### Density of Ba3Zr2Te3S4 (I4mm) as a function of pressure

The question is this. At what pressure does the density of Ba3Zr2Te3S4 (I4mm) reach 5.567 g/cm³, within 0.030 g/cm³? We answer it with PET-OMAD-S calculations in UPET 0.3.1. Calculations can be run at 0, 2, 4 and 6 GPa, and at no other setting.

The first run is at 0 GPa. It gives 4.968 g/cm³. The result so far is too low. Physics gives a guide here: pressure raises the density. Following it, we choose 2 GPa and obtain 5.209 g/cm³.

We have not gone far enough. The next run is at 6 GPa, a step further on. It returns 5.561 g/cm³. That is close enough to 5.567 g/cm³. The search stops after three runs.